Sought is the biaxial strain in the (001) plane that brings the density of BaTiO3 (cubic perovskite) to 5.81 g/cm³, to within 0.01 g/cm³, as calculated with PBE in VASP 6.6.1. Runs can be done only at -1.2, 0, +1.2 and +2.4 %.

At +2.4 %, the first run gives 5.72 g/cm³.

Here the value is too low. It is known that stretching a crystal usually lowers its density, so 0 % is chosen next. The run gives 5.90 g/cm³.

A straight line through the last two runs reaches the target at about +1.2 %. The nearest available setting is +1.2 %, which gives 5.81 g/cm³.

Since this lies within the tolerance of the target value, no further runs are needed.

The table below collects every run from the steps above, in the order they were carried out.

| strain (%) | density (g/cm³) |
|---|---|
| 2.4 | 5.72 |
| 0 | 5.90 |
| 1.2 | 5.81 |